## Finding the biaxial strain in the (001) plane at which SiGe3 (P-4m2) reaches a target band gap

We determine at what biaxial strain in the (001) plane the band gap of SiGe3 (P-4m2) comes to 0.15 eV within a tolerance of 0.02 eV. The calculations are carried out with LDA in CP2K. The setup permits computations at 0, +1.2, +2.4 and +3.6 %, and no further settings are included in the series.

We begin at 0 %, where the calculation yields 0.40 eV. The extreme setting used in the first run produced a value that was too high, which leaves only one side of the range open. The run with +1.2 % follows and gives 0.32 eV.

A straight line through the last two runs reaches the target at about +3.8 %. The nearest available setting is +3.6 %, and there the calculation gives 0.00 eV. Drawing a straight line through the two most recent results, we estimate that the target is reached near +2.5 %. We therefore run at +2.4 %, the closest available setting, and obtain 0.15 eV. That is close enough to the target, so the search stops at this point, having taken four runs.